The question is which of 12 films with (11-20) faces has a surface energy of 0.96 J/m², within 0.05 J/m². The surface energy is calculated with PBE in the unnamed code, one candidate after the other.

The following table gives the known mean nearest-neighbour distance of the candidates. All values are from earlier calculations.

| candidate | crystal structure | film | mean nearest-neighbour distance (Å) |
|---|---|---|---|
| LaY4N5(11-20) | R-3m | 3.5 Å | 2.17 |
| MgZn2Te3(11-20) | P3m1 | 8.9 Å | 2.66 |
| MgBe3O4(11-20) | P3m1 | 5.7 Å | 1.62 |
| ScAlO3(11-20) | R3c | 7.7 Å | 1.89 |
| Al2Ga2SbAs3(11-20) | R3m | 8.3 Å | 2.49 |
| Zn3Cd2Te2S3(11-20) | R3m | 8.4 Å | 2.46 |
| In2CO(11-20) | R3m | 9.2 Å | 2.16 |
| Ba2N(11-20) | R-3m | 6.0 Å | 2.49 |
| Ga2AsN(11-20) | R3m | 7.3 Å | 2.06 |
| ScSb3Te2Se(11-20) | R3m | 8.3 Å | 2.78 |
| Al2Tl2CoAu(11-20) | R-3m | 4.2 Å | 2.51 |
| Ga3InSb2As2(11-20) | P3m1 | 8.6 Å | 2.55 |

For films with (11-20) faces, earlier results link the two properties. Those with a larger mean nearest-neighbour distance mostly have a lower surface energy. The next candidate is chosen on this basis.

1. We start with Zn3Cd2Te2S3(11-20). It gives 0.12 J/m².
2. Too low. We pick a candidate with a smaller mean nearest-neighbour distance, ScAlO3(11-20) (1.89 Å). The result is 1.42 J/m².
3. A linear estimate from the last two results gives a mean nearest-neighbour distance of about 2.09 Å. The closest remaining candidate is Ga2AsN(11-20), at 2.06 Å. The result is 0.16 J/m².

The search ends without a match. Based on the results so far and the search rule, the wanted crystal should have a mean nearest-neighbour distance between 1.89 Å and 2.06 Å. No untried candidate has a mean nearest-neighbour distance in that range. The closest result was for ScAlO3(11-20), with 1.42 J/m².